This section finds the pressure at which Bi (P4/nmm) has a density of 10.02 g/cm³, within 0.02 g/cm³. The runs use optB88-vdW in VASP. Values can be obtained at 0, 0.5, 1, 1.5 and 2 GPa, but not in between.

A first run is made at 0 GPa. The result is 9.90 g/cm³. So far the value is too low. It is known that pressure raises the density. The search therefore moves to 0.5 GPa, which gives 10.01 g/cm³. This is within the tolerance. The search ends here.